Which of 9 crystals that contain indium has a bulk modulus of 64.25 GPa, within 6.00 GPa? Candidates are calculated one after another with PBE, run in VASP.

The candidates and their formation energy, taken from earlier calculations:

\begin{tabular}{lr}
\hline
candidate & formation energy (eV/atom) \\
\hline
YSc2InN4 (P2/m) & -1.27 \\
InP (WC type) & 0.17 \\
Sc3InN4 (P4/mmm) & -1.33 \\
Ga3InSb2As2 (Amm2) & -0.19 \\
La3InN (Pm-3m) & -0.89 \\
Sc2InN3 (Immm) & -1.13 \\
Al2GaInSb4 (P-4m2) & -0.14 \\
AlGaIn2Se6 (P-6m2) & -0.46 \\
GaIn2Sb2P (Imm2) & -0.13 \\
\hline
\end{tabular}

Among crystals that contain indium, a higher formation energy has mostly gone with a lower bulk modulus in earlier results. The choice is guided by this.

The search starts with Al2GaInSb4, for which a bulk modulus of 45.05 GPa is obtained. Since the last value falls short of the target, a candidate with a lower formation energy is chosen. Ga3InSb2As2 (-0.19 eV/atom) gives 48.24 GPa. The value lies below the target. A lower formation energy is therefore sought, and AlGaIn2Se6, at -0.46 eV/atom, gives 56.79 GPa. Below target, so the next candidate has a lower formation energy: La3InN at -0.89 eV/atom, giving 66.08 GPa. The target of 64.25 GPa is met by this crystal. The search is complete after four runs.